### Biaxial strain in the (0001) plane and the Poisson's ratio of SnS2 (CdI2 type)

For SnS2 (CdI2 type), which biaxial strain in the (0001) plane gives a Poisson's ratio of 0.236, within 0.001? Each run is a PBE+D3(BJ) calculation in Quantum ESPRESSO. Runs can be made only at -0.75, 0, +0.75 and +1.5 %. Settings in between cannot be run.

At +1.5 %, the first run gives 0.224. A value that is too low at an end setting leaves one direction open. The search takes that direction. +0.75 % gives 0.231. A straight line through the last two runs reaches the target at about +0.21 %. The nearest available setting is 0 %. It gives 0.236. That meets the tolerance, and the search stops after three runs.